For SiC (R3m), the mean nearest-neighbour distance depends on strain along [1-100] under uniaxial stress. Which value gives 1.858 Å, within 0.002 Å? PBEsol calculations in the unnamed code decide. The choice of settings is fixed. Calculations can be done at -3, -1.5, 0, +1.5 and +3 %, and at no other values.

The first run, at 0 %, gives 1.885 Å. Here the result is too high. It is known that stretching a crystal usually moves its atoms apart. Following this, we try -3 %. It yields 1.857 Å.

This is close enough to 1.858 Å. The answer is -3 %, with 1.857 Å, after two runs. An interpolation between runs suggests exactly 1.858 Å at roughly -2.89 %.